For GeN2 (Pa-3), we ask which share of N replaced by P gives a lattice parameter a of 5.549 Å, with a tolerance of 0.060 Å, and answer it with r2SCAN runs in VASP 6.6.1. Runs can be performed at 0, 62.5, 87.5 and 100 %, but not at any intermediate setting.

Starting at 100 %, we obtain 5.963 Å. A value that is too high at an end setting leaves only one direction open. Moving that way, we try 87.5 % next and find 5.837 Å. A linear estimate from the last two results points to about 59 %, so we run at 62.5 % and obtain 5.523 Å. This matches the target of 5.549 Å within the tolerance, so the search ends.